At what biaxial strain in the (001) plane does the density of GaBAs2 (P-4m2) come to 5.33 g/cm³, within 0.01 g/cm³? To find out, calculations were run with PBE in VASP. Calculations are available only at the settings -2, -1, 0, +1 and +2 %.

The initial run is made at +1 % and gives 5.11 g/cm³. It is established that stretching a crystal usually lowers its density. Since the value so far is too low, the search moved to −1 %, where the calculation gave 5.25 g/cm³.

From the last two runs, a linear estimate puts the target at roughly −2.1 %. At −2 %, the nearest setting available, the result is 5.32 g/cm³. Since this value is within the tolerance of the target value, no further runs are needed.